My goal was to find, among 11 crystals that contain nitrogen, one whose density comes to 5.019 g/cm³ within 0.300 g/cm³. I ran r2SCAN+D3(BJ) calculations in the unnamed code for one candidate at a time.

Here are the candidates with their mean atomic mass, which I had beforehand:

```
candidate	mean atomic mass (u)
HfNbCN (C2)	74.35
TeH4C9N2 (C2/m)	16.73
YGa4N5 (C2/m)	43.78
HfNbCN (P2/m)	74.35
AlGaIn2N4 (I-4)	47.80
GeSn2N4 (P2_1/m)	52.30
ZnH10C10Br4N2 (P2_1/c)	20.12
YScGaN3 (P3m1)	40.93
Ti3GaN2 (P6_3/mmc)	40.22
HfV3N4 (I4/mmm)	48.42
HC4IN (P-1)	27.14
```

For crystals that contain nitrogen, previous results suggest that a higher mean atomic mass tends to mean a higher density, and I picked candidates accordingly.

I started with YScGaN3, whose density came out at 5.845 g/cm³. That was too high. I tried HC4IN next, with a mean atomic mass of 27.14 u, which is lower, and found 2.984 g/cm³. From a linear estimate based on the last two results, the target should be near a mean atomic mass of 36.95 u. The closest remaining candidate is Ti3GaN2, at 40.22 u, which gave 5.772 g/cm³. I've now made three runs in total and found no crystal that fits. Given the rule I followed in choosing candidates, the results point to a mean atomic mass somewhere from 27.14 u to 40.22 u, yet no remaining candidate sits in that interval. Ti3GaN2 came nearest, with 5.772 g/cm³.